**A target volume per atom among crystals of space group Cm that contain antimony**

Out of 9 crystals of space group Cm that contain antimony, one with a volume per atom of 28.2 Å³ is sought, within 0.3 Å³. Each candidate is calculated in turn with PBE in GPAW.

The table below gives the mean atomic mass of each candidate, known in advance.

```
candidate,mean atomic mass (u)
Mg6Bi3Sb,89
AlIn3Sb2As2,96
AlGa4SbAs4,73
Ge2BiSbTe5,124
Al6Sb2As3P,55
Al2Ga2InSb5,92
GaIn3Sb2As2,101
Zn4B3SbO10,32
Al4SbAsP2,46
```

The search relies on a trend seen in earlier results for crystals of space group Cm that contain antimony. Those with a higher mean atomic mass mostly have a larger volume per atom.

The search starts with Al6Sb2As3P, which gives 25.1 Å³. Since the value is too low, Mg6Bi3Sb is chosen next for its higher mean atomic mass, 89 u. It gives 28.0 Å³. This crystal is the one that was looked for, and the search ends after two runs.